### Matching a desired density within crystals that contain antimony

Calculations with PET-OMat-S in UPET 0.3.1 were performed for one candidate at a time, in order to identify among 11 crystals that contain antimony one whose density is 5.22 g/cm³, within 0.09 g/cm³. For all candidates, the mean atomic mass is known in advance, as listed below.

| candidate | mean atomic mass (u) |
|---|---|
| GaSb2AsP2 (Cm) | 75.0 |
| Al4InSb5 (Imm2) | 83.2 |
| ZnAlSbTe (R3m) | 85.4 |
| SrCd2BiSb (P3m1) | 128.6 |
| InB3Sb2P2 (R3m) | 56.6 |
| InBSb2 (R3m) | 92.3 |
| Ga3In3SbAs5 (Pm) | 87.5 |
| In2SbAs (C222) | 106.6 |
| Al4Sb3P (P-43m) | 63.0 |
| Al2InSb3 (I-4m2) | 89.0 |
| Na6SbPTe8 (Amm2) | 82.0 |

Among crystals that contain antimony, a higher mean atomic mass has been found in earlier results to go mostly with a higher density, and the choice of candidates was guided accordingly.

First, In2SbAs was calculated, yielding a density of 6.82 g/cm³. Too high a result led to the choice of a crystal with a lower mean atomic mass, namely GaSb2AsP2 (75.0 u), which yielded 4.27 g/cm³. According to a linear estimate, a mean atomic mass of about 86.8 u is required. The nearest candidate left is Ga3In3SbAs5, at 87.5 u, which gave 5.24 g/cm³. With this, the sought crystal was found after three runs in total.